### Finding the pressure that gives GeTeO4 (Cmmm) a target lattice parameter b

We determine the pressure at which the lattice parameter b of GeTeO4 (Cmmm) reaches 6.71 Å within 0.01 Å, using PET-MAD-S 1.6 calculations in UPET 0.3.1. The accessible settings are limited to 0, 5, 10, 15 and 20 GPa.

We start at 0 GPa and obtain 6.81 Å. At this stage the result is too high. It is known that pressure usually shortens the lattice parameters. The search therefore moves to 10 GPa, which yields 6.67 Å.

From a straight line through the two latest results, the target lies near 7.1 GPa. We use 5 GPa, the closest setting, and obtain 6.73 Å. Between the adjacent settings 5 GPa and 10 GPa, the results enclose the target of 6.71 Å. Neither lies within the tolerance, however. The best available setting is 5 GPa, giving 6.73 Å. A linear estimate puts the target at roughly 6.7 GPa.